The question addressed here is at which biaxial strain in the (110) plane the strain normal to the plane of TaCo3 (Cu3Au type) comes to 1.122 %, allowing a deviation of 0.100 %. Calculations with optB88-vdW, run in SIESTA, are used to answer it. Calculations in this data set can be run only at -1.5, -0.75, +0.75 and +1.5 %, and no intermediate settings are available.

The search begins at +1.5 %, where the result is -0.842 %. The value so far was too low, and since a crystal that is stretched in a plane usually gets thinner across it, the search moved to -0.75 %, which gave 0.621 %.

A straight line through the last two runs reaches the target at about -1.52 %. The nearest available setting is -1.5 %, and the run there gives 1.129 %. With this the search was complete, since the result is within the tolerance.